Finding the pressure at which AlB3N4 (Imm2) reaches a target volume per atom

We want a volume per atom of 9.770 Å³ for AlB3N4 (Imm2), within 0.080 Å³. The setting to change is the pressure. All runs are r2SCAN+D4 calculations in the unnamed code. Only a fixed set of settings can be used. These are 0, 1.5, 3 and 4.5 GPa.

We start at 0 GPa. The result is 9.931 Å³.

So far the result is too high. Because pressure lowers the volume per atom, the next setting is 1.5 GPa. It gives 9.540 Å³.

No setting meets the target. The target of 9.770 Å³ lies between the results for 0 GPa and 1.5 GPa, which are neighbours. Neither result is within the tolerance. The closest is 0 GPa, with 9.931 Å³. A straight line between the two results reaches 9.770 Å³ at about 0.6 GPa.